The aim was to find the strain along [001] under uniaxial stress for which the minimum direct gap of ScInN2 (Pmn2_1) equals 1.557 eV within 0.005 eV. All runs used LDA in FLEUR MaX-R8.1. The structures entering these calculations had been optimized with r2SCAN. Calculations are available only at the following settings: 0, +0.8, +1.6 and +2.4 %.

We began at 0 %, which yields 1.591 eV.

A value above the target at the limiting setting restricted the search to the settings on the opposite side. Accordingly, +0.8 % was chosen for the second run, and it gave 1.558 eV.

With the target of 1.557 eV reproduced within the tolerance, the search is complete.